**The biaxial strain in the (0001) plane required for a target minimum direct gap in GeC (wurtzite)**

To locate the biaxial strain in the (0001) plane that brings the minimum direct gap of GeC (wurtzite) to 3.139 eV (tolerance 0.030 eV), we carried out a series of PBEsol calculations with VASP 6.6.1. Calculations are available only at the following settings: -2.25, -1.5, -0.75 and 0 %.

The first run, at 0 %, gives 2.905 eV. The first run used the extreme setting and returned a value that was too low. This left settings on a single side of it, of which -0.75 % was tried next. The result was 3.122 eV. This lies within the tolerance of the target value, and the search therefore stops here.